Which of 10 crystals of space group P4/nmm has an effective electron mass of 0.36 mₑ, within 0.01 mₑ? To answer this, the effective electron mass is calculated for one candidate at a time with r2SCAN+D3(BJ) in VASP 6.6.1.

For each candidate, the band gap is already known from previous calculations and is tabulated below.

| candidate | band gap (eV) |
|---|---|
| BaCuTeF | 1.205 |
| BaCuSF | 1.869 |
| SrO | 4.182 |
| PCl5 | 1.573 |
| CuI | 2.072 |
| BaCuSeF | 1.729 |
| SrPbH4 | 0.997 |
| CaPbF4 | 4.556 |
| BiClO | 3.010 |
| ZnSnO2 | 1.481 |

In earlier results for crystals of space group P4/nmm, a larger effective electron mass was mostly found where the band gap was larger. This relation, limited to crystals of space group P4/nmm, is used to select candidates.

For PCl5, the first candidate, the effective electron mass comes out at 0.58 mₑ. The value is too high. A crystal with a smaller band gap is taken next, SrPbH4 (0.997 eV), and gives 0.15 mₑ. A linear estimate based on the last two results puts the required band gap at about 1.278 eV. The nearest candidate left is BaCuTeF, with 1.205 eV, and the calculation gives 0.33 mₑ. Since the result falls short of the target, ZnSnO2 is chosen next for its larger band gap of 1.481 eV. Its value is 0.36 mₑ. The crystal sought has therefore been found, after four runs.